At what biaxial strain in the (001) plane does the band gap of AlCuAsBr (I2_12_12_1) reach 0.89 eV, within 0.01 eV? We answer this with LDA calculations in Quantum ESPRESSO 7.5. Relaxation of the crystal structures had been carried out earlier, with PBE. Runs are limited to -1.6, -0.8, 0, +0.8 and +1.6 %, and no intermediate settings are available.

At 0 %, the starting point, the result is 0.93 eV. Because this is above the target and one run cannot show the trend, a second run at -1.6 % is needed. It yields 0.82 eV. A straight line through the last two runs reaches the target at about -0.58 %. The nearest available setting is -0.8 %, which gives 0.89 eV. This agrees with the target of 0.89 eV within the tolerance, and the search ends after three runs.